To find out which share of B replaced by Ga brought the volume per atom of BP (zinc blende) to 14.689 Å³ (within 0.400 Å³), I did a series of calculations in SevenNet with SevenNet-0. The calculations could only be run at 0, 25, 50, 75 and 100 %.

My first run was at 25 %. It gave 13.536 Å³. The value was below the target, but a single run gave no direction, so I tried 75 % as well. That gave 18.106 Å³. The results at 25 % and 75 % bracketed the target, so I ran 50 % next, between them, and got 15.672 Å³. In the end there was no suitable setting. The target of 14.689 Å³ fell between the results of 25 % and 50 %, adjacent settings whose values both lay outside the tolerance. The nearer one was 50 %, with 15.672 Å³, and a linear estimate placed the target near 38 %.

The table below lists every run from above, in the order it was made.

| share replaced (%) | volume per atom (Å³) |
|---|---|
| 25 | 13.536 |
| 75 | 18.106 |
| 50 | 15.672 |